We search 8 crystals of space group I4_122 for a formation energy of -0.89 eV/atom within 0.04 eV/atom, calculating each candidate separately with r2SCAN in VASP 6.6.1.

We already know the mean atomic mass of every candidate, as the following table shows.

| candidate | mean atomic mass (u) |
|---|---|
| CdAs2 | 87.4 |
| CdBi2 | 176.8 |
| MnCuO2 | 37.6 |
| HgAs2 | 116.8 |
| CdP2 | 58.1 |
| Ta8Ni3Pt | 151.6 |
| PdPtS2 | 91.4 |
| NiCuO2 | 38.6 |

For crystals of space group I4_122, earlier results link a higher mean atomic mass to a higher formation energy in most cases, and the choice of the next candidate follows this trend. We start with CdP2, whose formation energy comes out as -0.18 eV/atom. That is too high, so the next candidate has a lower mean atomic mass: MnCuO2, at 37.6 u. It gives -1.32 eV/atom. A straight line through the last two results puts the target at a mean atomic mass of about 45.3 u. Among the remaining candidates, NiCuO2 comes nearest (38.6 u), and it gives -0.91 eV/atom. This crystal meets the target, and the search ends.